Among 12 crystals that contain oxygen, I searched for the one whose Young's modulus is 132.97 GPa, with a tolerance of 7.00 GPa. I calculated the Young's modulus for each candidate in turn using MACE-MPA-0 in MACE.

I started from earlier calculations of the volume per atom, which I collected for all candidates in this table:

```
candidate	structure	volume per atom (Å³)
Zn4AsPH2O10	P1	11.9
ZnBeO2	Pmn2_1	9.4
ZrTiGe2O8	Immm	10.9
TiSbO3	R3m	13.9
FeNi2AsO6	R3	10.0
Li2Mg2Pb2O5	P-3m1	12.3
Zn3CdO4	Cm	13.5
BaNaTiBiO6	F-43m	13.9
K3Ba2NaSn2O8	P1	17.9
WPO5	P4/nmm	12.1
EuHfSO2	P4/mmm	17.3
CrReO4	Immm	10.8
```

Since earlier results for crystals that contain oxygen show that a larger volume per atom mostly means a lower Young's modulus, I used the volume per atom to decide where to look next.

I began the search with FeNi2AsO6 and obtained 236.72 GPa. This was too high, so I chose a crystal with a larger volume per atom next: TiSbO3, whose volume per atom is 13.9 Å³. It gave 92.51 GPa. A linear estimate from the last two results pointed to a volume per atom of about 12.8 Å³. I picked Li2Mg2Pb2O5, with 12.3 Å³, as the closest remaining crystal and obtained 115.98 GPa. From a linear estimate based on the last two results, the target should lie near a volume per atom of 11.1 Å³. The closest remaining candidate was ZrTiGe2O8, at 10.9 Å³, which gave 260.00 GPa. I drew a straight line through my last two results, which reaches the target at a volume per atom of roughly 12.1 Å³. I therefore chose WPO5, whose volume per atom is 12.1 Å³, and got 135.37 GPa. I took this crystal as the answer, having made five runs.